Looking for the pressure that gives Al2Co (P-3m1) a lattice parameter c of 6.053 Å (within 0.005 Å). Using PBEsol in GPAW 26.7.0. The available settings are 0, 2, 4 and 8 GPa. Nothing in between can be run.

Run 1, at 0 GPa, gives 6.081 Å.

The result is too high. From physics, pressure usually shortens the lattice parameters. So the search goes to 2 GPa. It gives 6.055 Å. This meets the target of 6.053 Å. Done after two runs.